## Exercise: choosing among crystals of space group R32 by band gap

Exercise: which of 15 crystals of space group R32 has a band gap of 2.3 eV, within 0.2 eV? The band gap is calculated with r2SCAN+D3(BJ) in the unnamed code, one candidate at a time.

Start from volume per atom, known for each candidate from earlier calculations.

```
candidate  volume per atom (Å³)
Al5Mo                      14.9
YTlO3                      14.5
AlB2N3                     10.6
YInO3                      13.6
LaYAl2O6                   10.4
Al5W                       14.9
AlInS3                     19.4
TiAl5                      15.7
GaInO3                     11.1
InB2N3                     14.0
ScB2N3                     11.3
TaAl5                      15.7
GaB2N3                     10.8
AlInO3                     10.5
ScGa3O6                    10.1
```

Use the trend found earlier for crystals of space group R32: a larger volume per atom mostly means a smaller band gap.

Candidate 1 is ScGa3O6, which gives 3.9 eV.

Too high, so the next pick has a larger volume per atom: YInO3, 13.6 Å³, giving 3.3 eV.

A straight line through the last two results puts the target at a volume per atom of about 19.4 Å³. Of the crystals left, AlInS3 comes nearest (19.4 Å³), and it gives 2.2 eV.

The search ends here: this crystal is the one sought, after three runs.